The task is to find a crystal with a maximum atomic spin moment of 0.84 μB, within 0.10 μB, among 12 films with (110) faces that contain platinum. The maximum atomic spin moment of each candidate is computed separately with PBE in GPAW. The table lists the density of states near the Fermi level of every candidate, taken from earlier calculations.

| candidate | crystal structure | film | DOS within 0.2 eV of the Fermi level (states/eV per atom) |
|---|---|---|---|
| Fe3Pd2Pt(110) | P4/mmm | 5.8 Å | 0.94 |
| Mn3Cu2Pt5Sb5(110) | – | 11 Å, Cu at the surface | 0.44 |
| AlCo2Pt(110) | – | 8 Å, Pt at the surface | 1.23 |
| TiCo2Pt(110) | – | 8 Å, Pt at the surface | 1.13 |
| FeNiPt2(110) | P4/mmm | 7.7 Å | 1.33 |
| FeNi2Pt(110) | Pmmm | 6.4 Å | 1.02 |
| MnGaFePt(110) | F-43m | 6.3 Å | 1.10 |
| Fe2PdPt(110) | P4/mmm | 7.7 Å | 0.98 |
| Ni5Pt(110) | Pmmm | 6.3 Å | 1.82 |
| Al2CoPtRu2(110) | P4mm | 4.1 Å | 1.08 |
| NiPt(110) | P4/mmm | 15.4 Å | 1.52 |
| CoNiPt2(110) | Pmmm | 4.4 Å | 1.54 |

Among films with (110) faces that contain platinum, a higher density of states near the Fermi level mostly goes with a smaller maximum atomic spin moment, according to earlier results. The search uses this rule.

The first candidate is CoNiPt2(110). Its maximum atomic spin moment comes out as 2.06 μB. The value exceeds the target, so the choice moves to a higher density of states near the Fermi level. Ni5Pt(110) (1.82 states/eV per atom) gives 0.84 μB. This is the required crystal. The search took two runs.